## The transverse speed of sound of crystals of space group P-42m and the choice of a candidate

Among 8 crystals of space group P-42m, a crystal is sought whose transverse speed of sound is 2.05 km/s, within 0.05 km/s. Each candidate is calculated in turn with PET-OMat-S+D3(BJ), using UPET. The mean nearest-neighbour distance of every candidate is known from previous calculations and is tabulated as follows.

| candidate | mean nearest-neighbour distance (Å) |
|---|---|
| AlGa2BN4 | 1.74 |
| Zn4TeSe2S | 2.42 |
| Cd4Te2SeS | 2.65 |
| Zn4Te2SeS | 2.45 |
| Ga5CuS8 | 2.27 |
| Cd4TeSe2S | 2.62 |
| In4SbAs2P | 2.63 |
| Mg4Te2SeS | 2.56 |

Among crystals of space group P-42m, a larger mean nearest-neighbour distance has in earlier results mostly gone with a lower transverse speed of sound. The search makes use of this.

Starting with Ga5CuS8, the result is 2.91 km/s.

This is too high, so a crystal with a larger mean nearest-neighbour distance is taken next: Zn4Te2SeS, whose mean nearest-neighbour distance is 2.45 Å. It gives 2.15 km/s.

The result exceeds the target, so the search turns to a larger mean nearest-neighbour distance. With Mg4Te2SeS, whose mean nearest-neighbour distance is 2.56 Å, the value is 1.97 km/s.

Status: no match. Wanted mean nearest-neighbour distance: between 2.45 Å and 2.56 Å, as inferred from the results so far and the search rule. Untried candidates in that range: none. Closest result: Mg4Te2SeS, 1.97 km/s.